To find the biaxial strain in the (100) plane giving ZnAlInTe2S2 (C2) a band gap of 0.91 eV (tolerance 0.01 eV), a series of WC calculations was run in PySCF. Geometry relaxation had been carried out with r2SCAN and was not repeated here. Calculations are available only at the following settings: -1.6, -0.8, 0, +0.8 and +1.6 %.

The search starts at 0 %, with a result of 0.87 eV. Too low. With a single point the direction is undetermined, so +1.6 % is tried next and gives 0.80 eV. A linear estimate from the last two points puts the target near -0.91 %. The run at -0.8 %, the closest available setting, gives 0.89 eV. A straight line through the last two points meets the target at about -1.33 %, so the next run is at -1.6 %, the nearest available setting. It gives 0.91 eV. The result is within the tolerance, so no further runs are needed. Total: four runs.